## Finding the biaxial strain in the (11-20) plane that gives Na2Hf3Cl8 (R3m) a chosen mean nearest-neighbour distance

We want the biaxial strain in the (11-20) plane at which Na2Hf3Cl8 (R3m) has a mean nearest-neighbour distance of 2.5903 Å, give or take 0.0009 Å, and find it with PBEsol in VASP. We can run calculations at 0, +1.5, +3 and +4.5 % and at no other settings.

We start at 0 %, which gives 2.5784 Å. The current value is too low. It is known that stretching a crystal usually moves its atoms apart, so +3 % is the sensible next step. The run at +3 % gives 2.5906 Å. That is close enough to the target of 2.5903 Å, and the search stops after two runs. Between the runs, the value would be exactly 2.5903 Å at about +2.93 %, by interpolation.